Using VASP with r2SCAN, we search for the thickness of a hydrogen-capped film with (110) faces that gives SiGe (zinc blende) a band gap of 2.420 eV, accepting any result within 0.060 eV of this value. Only the settings 3.9, 5.9, 7.9 and 9.8 Å are admissible in the runs, which means that the search proceeds over these values alone.

At 7.9 Å, the starting point of the search, the result is 1.486 eV.

This value is too low, and since a single run does not show which way to go, a second run is made at 9.8 Å. It gives 1.321 eV.

Because the change took the value further from the target, the search turns to 3.9 Å, on the other side, which yields 2.433 eV.

The target of 2.420 eV is thus met within the tolerance, which concludes the search.